The aim was to find the biaxial strain in its plane at which the band gap of SnSb2Te4 (single layer) reached 0.66 eV, within 0.01 eV. This was answered with PW91 calculations in FLEUR MaX-R8.1. Relaxation of the structures had been done with PBE, ahead of the calculations listed here. Only the settings -1.2, 0, +1.2 and +2.4 % were available for the runs.

The run at 0 % came first and gave 0.63 eV. Too low so far. One run alone could not show the direction, and a second was made at +2.4 %, with 0.47 eV. The wrong way: a run on the other side, at -1.2 %, gave 0.66 eV. That met the target of 0.66 eV within the tolerance, so the search stopped.